The target is a change in volume per atom of 0.69 %, within 0.10 %, among 11 point defects in crystals that contain platinum. Each candidate is calculated in turn with PBE+D3(BJ), using the unnamed plane-wave code. Below, the distance to the site's neighbours of each candidate is given as found in earlier calculations.

| candidate | crystal structure | defect | mean distance to neighbours (Å) |
|---|---|---|---|
| TiPtSe4 | P-3m1 | Rh-doped, cell of 36 atoms | 2.4659 |
| Pt2TeSeS2 | Pm | Sb-doped, cell of 48 atoms | 2.6504 |
| Pt2Se3S | P3m1 | Cl-doped, cell of 36 atoms | 2.5766 |
| PtS2 | CdI2 type | Cl-doped, −0.8% biaxial strain in the (0001) plane, cell of 27 atoms | 2.5585 |
| ZrPtSe2S2 | P-3m1 | Sb-doped, cell of 48 atoms | 2.9196 |
| PtSeS | C2/m | 8.33% Sb | 2.6263 |
| Pt2TeSe2S | P3m1 | As-doped, cell of 24 atoms | 2.5354 |
| Pt3SnSe6S2 | P3m1 | As-doped, cell of 48 atoms | 2.5160 |
| PtTeSe | P3m1 | 16.7% P | 2.4524 |
| TaPt3Se6S2 | Pm | P-doped, cell of 36 atoms | 2.4355 |
| TiPtS4 | P-3m1 | Ga-doped, cell of 24 atoms | 2.4625 |

For point defects in crystals that contain platinum, earlier results show that the change in volume per atom is mostly larger where the distance to the site's neighbours is larger. This rule guides which candidate comes next.

As-doped Pt3SnSe6S2 comes first. Its change in volume per atom is −0.32 %. With the result too low, PtSeS with 8.33% Sb is chosen for its larger distance to the site's neighbours of 2.6263 Å. It returns 2.95 %. A straight line through the last two results puts the target at a distance to the site's neighbours of about 2.5501 Å. Of the remaining candidates, Cl-doped PtS2 comes nearest (2.5585 Å) and gives 1.41 %. The last two points, taken on a straight line, suggest a distance to the site's neighbours of about 2.5268 Å. The best remaining match is As-doped Pt2TeSe2S, with 2.5354 Å, and its result is 0.63 %. The search ends here, since this crystal meets the target of 0.69 %.